Using PET-OMAD-S in UPET 0.3.1, candidates among 14 films with (11-20) faces are calculated one by one until one has a surface energy within 0.1 J/m² of 0.5 J/m².

Earlier calculations give the following values of mean nearest-neighbour distance for the candidates.

| candidate | crystal structure | film | mean nearest-neighbour distance (Å) |
|---|---|---|---|
| ScAlInN3(11-20) | P3m1 | 9.4 Å | 2.0513 |
| Mg2CdHgTe4(11-20) | P3m1 | 11.4 Å | 2.7590 |
| Al2GaP3(11-20) | P3m1 | 9.6 Å | 2.3380 |
| RuMo(11-20) | WC type | 5.5 Å | 2.5791 |
| GaBP2(11-20) | P3m1 | 7.0 Å | 2.0305 |
| SnPbSeS(11-20) | P3m1 | 6.2 Å | 2.6141 |
| GaAuAsP(11-20) | R3m | 7.8 Å | 2.3541 |
| SiC(11-20) | R-3m | 6.1 Å | 1.6615 |
| TiNbC2(11-20) | R-3m | 6.2 Å | 2.0501 |
| Ga2CS(11-20) | R3m | 5.3 Å | 2.0173 |
| TaN(11-20) | WC type | 7.3 Å | 2.1242 |
| InCuSeS(11-20) | P3m1 | 6.0 Å | 2.3560 |
| Zn4HgTe2Se3(11-20) | R3m | 4.2 Å | 2.4505 |
| Si3C(11-20) | P3m1 | 6.7 Å | 1.9757 |

Since earlier results for films with (11-20) faces mostly pair a larger mean nearest-neighbour distance with a lower surface energy, this trend directs the search. The first candidate is Al2GaP3(11-20), with a surface energy of 1.0 J/m². That is too high, so a crystal with a larger mean nearest-neighbour distance comes next: Zn4HgTe2Se3(11-20), with a mean nearest-neighbour distance of 2.4505 Å. It gives 0.2 J/m². From the last two results, a linear estimate points to a mean nearest-neighbour distance of about 2.4083 Å. Of the remaining crystals, InCuSeS(11-20), at 2.3560 Å, is nearest. It gives 0.3 J/m². Too low. Next is GaAuAsP(11-20), chosen for its smaller mean nearest-neighbour distance of 2.3541 Å, and it gives 0.5 J/m². Match found. The search is complete after four runs.